The aim here is to find the biaxial strain in the (0001) plane at which AlN (wurtzite) attains a minimum direct gap of 4.94 eV, to within 0.04 eV. The answer comes from calculations with HSE06, run in VASP. The geometries were not optimised in these calculations but taken from an earlier relaxation with PBEsol. Within this study, a crystal can be computed at -1.2, 0, +1.2 and +2.4 % only.

At 0 %, the starting point, the calculation returns 5.49 eV. Too high, then, though one run cannot tell which way to adjust. A second run at +1.2 % produces 5.23 eV. On a linear estimate from the last two runs, the target lies near +2.5 %. The nearest setting on offer is +2.4 %, with a result of 4.97 eV. That is close enough to the target of 4.94 eV, so the search stops after three runs.